### Required pressure for a given volume per atom of SiPbS4 (I-4)

This memo records a search for the pressure at which SiPbS4 (I-4) reaches a volume per atom of 20.764 Å³, give or take 0.200 Å³. All runs use PBEsol in VASP 6.6.1. Only the following settings can be run: 0, 1.5, 3 and 6 GPa.

A first calculation at 0 GPa yields 25.430 Å³. The value so far is too high. Since pressure lowers the volume per atom, I moved to 1.5 GPa, which gave 23.380 Å³. A straight line through the last two runs reaches the target at about 3.4 GPa. The nearest available setting is 3 GPa, which gives 22.238 Å³. A linear estimate from the last two points puts the target near 4.9 GPa. I ran the closest setting, 6 GPa, and got 20.806 Å³. That meets the target within tolerance. I ended the search after four runs.